The search seeks, among 11 crystals that contain yttrium, one with a longitudinal speed of sound of 8.037 km/s to within 0.200 km/s, calculating each candidate in turn with MACE-MPA-0 in MACE 0.3.16. The mean nearest-neighbour distance of each candidate, known from earlier calculations, is listed below.

```
candidate     structure  mean nearest-neighbour distance (Å)
YSc4GaN6           P2/m                               2.2429
LaYSe3             P3m1                               2.9258
LaYGa2O6         P4/mmm                               2.0963
KYTi2O6          P4/mmm                               2.0973
SmY           NiAs type                               3.5739
LaYCO               R3m                               2.5341
LaYCu2O4           P2/m                               1.9567
La2YScO6         P2_1/c                               2.1954
Y2InSn5          I4/mmm                               3.3176
YAl3O6             C2/m                               1.8472
YNiBi      half-Heusler                               2.8158
```

In earlier results for crystals that contain yttrium, those with a larger mean nearest-neighbour distance mostly showed a lower longitudinal speed of sound. Candidates are chosen with this in mind.

The first candidate, LaYCO, gives a longitudinal speed of sound of 5.991 km/s.

Too low, so the search turns to a smaller mean nearest-neighbour distance, choosing YAl3O6 (1.8472 Å), which gives 7.947 km/s.

This meets the target of 8.037 km/s within the tolerance, so the crystal is the one looked for.